One of 12 crystals of three elements is to be identified whose maximum zone-centre phonon frequency without LO shift comes to 617.33 cm⁻¹, within 20.00 cm⁻¹. The candidates are calculated in turn with PBEsol in Quantum ESPRESSO.

From earlier calculations, the mean nearest-neighbour distance of the candidates is as follows.

| candidate | structure | mean nearest-neighbour distance (Å) |
|---|---|---|
| AlBAs2 | P3m1 | 2.1837 |
| Sc3MoN | Pm-3m | 2.3510 |
| K2PtH4 | I4/mmm | 1.9781 |
| K5AgSe3 | P-62m | 2.9542 |
| Mg3CdF8 | Cmmm | 2.0156 |
| ZnBe3O4 | I-42m | 1.6946 |
| HgCdSe2 | R3m | 2.6458 |
| Li8SnO6 | R-3 | 1.9185 |
| NaMgF3 | cubic perovskite | 2.1153 |
| Sr2IN | R-3m | 2.8277 |
| CaPd2Ge2 | I4/mmm | 2.6439 |
| WMoN2 | P6_3/mmc | 2.1566 |

For crystals of three elements, previous calculations indicate that the maximum zone-centre phonon frequency without LO shift is mostly lower where the mean nearest-neighbour distance is larger. The candidates are selected on this basis.

The first candidate is HgCdSe2, whose maximum zone-centre phonon frequency without LO shift comes out as 180.63 cm⁻¹. Since the value is too low, the search moves to a smaller mean nearest-neighbour distance and takes Sc3MoN (2.3510 Å), which yields 456.35 cm⁻¹. A straight line through the two latest results reaches the target at a mean nearest-neighbour distance near 2.1789 Å. With 2.1837 Å, AlBAs2 is the nearest remaining candidate and gives 623.37 cm⁻¹. With this result the search among the crystals is complete, after three runs.